To find the biaxial strain in the (001) plane at which LiIn2CuSe4 (I-4) has a minimum direct gap of 1.34 eV (within 0.01 eV), I ran a series of HSE06 calculations in the unnamed plane-wave code. Before these calculations, the structures were relaxed with a different method, PBE. Runs are possible at -3.6, -2.4, -1.2 and 0 % and at no other settings.

At 0 %, the calculation gives 1.40 eV.
Since the starting point was an extreme setting and the result was too high, the search can only move in one direction. The next candidate is -1.2 %, and it yields 1.38 eV.
Linearly, the target would be reached at about -3.6 %. The nearest setting available is -3.6 %, and it yields 1.30 eV.
Drawing a straight line through the two most recent points puts the target near -2.4 %, so the next run is at -2.4 %, the closest setting available, and it yields 1.34 eV.
At -2.4 %, the result of 1.34 eV meets the target of 1.34 eV. This took four runs.